Which biaxial strain in the (11-20) plane gives Zn (hcp) the minimum optical phonon frequency we want?

The goal is to find the biaxial strain in the (11-20) plane that brings the minimum optical phonon frequency of Zn (hcp) to 71.6 cm⁻¹, with a tolerance of 0.7 cm⁻¹. Each run is a PBEsol calculation in VASP 6.6.1. The settings you can choose from are 0, +0.75, +1.5 and +2.25 %, and nothing in between can be run.

The first run, at +2.25 %, gives 66.9 cm⁻¹. With +0.75 %, the next run gives 75.7 cm⁻¹. This is the only direction left, because the first run used the last setting at one end of the range and its value was too low.

Fitting a straight line through the last two runs gives about +1.45 % for the target. The next run is therefore at +1.5 %, the nearest available setting, and gives 71.8 cm⁻¹. That is close enough to the target of 71.6 cm⁻¹, and we stop after three runs.